### Adjusting the pressure to reach a required minimum direct gap of ZrHfO4 (Cmmm)

A minimum direct gap of 5.77 eV, within 0.01 eV, is targeted for ZrHfO4 (Cmmm) by varying the pressure. All runs were made in GPAW 26.7.0 with HSE06@PBE. Prior to these calculations, the geometries were relaxed using another method, PBEsol. It should be kept in mind that calculations are possible at 0, 4, 8 and 12 GPa and at no other settings.

A first calculation was made at 0 GPa, giving 5.64 eV. The first run was made at an extreme of the available settings, and its result was too low. Only settings on one side therefore remain, so 4 GPa was tried next. This gave 5.71 eV.

A linear estimate from the last two runs puts the target at about 7.4 GPa. The closest setting available, 8 GPa, was used and gives 5.77 eV. That lies within the tolerance, and no further runs were needed.